Aim: among 11 crystals of four elements, find one with a Young's modulus of 99 GPa, within 6 GPa. Candidates are calculated one by one with MACE-MPA-0 in MACE.

Candidates and their volume per atom from prior calculations:

```
candidate            volume per atom (Å³)
Fe3Co3AsP2 (Pm)                     11.26
Ga3InB2P6 (C2)                      18.07
HfTi2NbO8 (Pmmm)                    11.68
Zn3Si2GeP6 (C2)                     19.94
GaInCo2Cu2 (P-6m2)                  13.53
AlGa3Sb2P2 (Amm2)                   24.90
Sr2AgIO6 (Fm-3m)                    14.75
Co3Pd2PtSi3 (Amm2)                  12.61
CuSeCN (R3m)                        19.82
CaYAgGe (C2/m)                      25.10
Sr3Hf2NbO9 (P4/mmm)                 14.00
```

For crystals of four elements, volume per atom and Young's modulus have mostly moved in opposite directions in earlier results: a larger volume per atom, a lower Young's modulus. Candidates are picked accordingly. For Sr3Hf2NbO9, calculated first, the result is 226 GPa. A larger volume per atom should lower the result. Candidate AlGa3Sb2P2 (24.90 Å³) gives 83 GPa. A smaller volume per atom should raise the result. Candidate Zn3Si2GeP6 (19.94 Å³) gives 98 GPa. That matches the target within tolerance. The search ends with this crystal.